**Screening films that contain gallium by ionisation energy**

Among 13 films that contain gallium, one with an ionisation energy of 5.961 eV (tolerance 0.050 eV) is sought. Each candidate is calculated separately, PBE in SIESTA.

Known band gaps of the candidates, from earlier calculations:

| candidate | crystal structure | film | band gap (eV) |
|---|---|---|---|
| GaAuTe2(11-20) | R3m | 9.1 Å | 0.779 |
| AlGaIn3Sb3N2(010) | Cm | 6.0 Å | 0.259 |
| Ga4InSb5(11-20) | R3m | 4.5 Å | 1.074 |
| Al3Ga2As5(100) | Imm2 | 6.1 Å | 0.356 |
| AgGaS2(110) | I-42d | 6.1 Å | 1.989 |
| Ga3AsPN(11-20) | P3m1 | 7.5 Å | 1.046 |
| AlGa2SbAs2(100) | I-4m2 | 8.4 Å | 0.887 |
| Ga2Te5(100) | I4/m | 7.9 Å | 1.169 |
| Ga2PN(11-20) | R3m | 5.3 Å | 0.682 |
| GaInAs2(11-20) | R3m | 4.2 Å | 1.667 |
| GaCuSeS(11-20) | P3m1 | 5.9 Å | 0.816 |
| AlGaO3(100) | C2/m | 11.8 Å | 2.939 |
| GaCuS2(110) | I-42d | 3.8 Å | 2.399 |

For films that contain gallium, earlier results link band gap and ionisation energy: where the band gap is larger, the ionisation energy is mostly higher as well. This sets the order of the search. Run 1, AlGaIn3Sb3N2(010): 4.484 eV. Too low, so a crystal with a larger band gap is next: AgGaS2(110) (band gap 1.989 eV). It gives 5.987 eV. That is within the tolerance around the target of 5.961 eV, so this crystal is the answer. The search took two runs.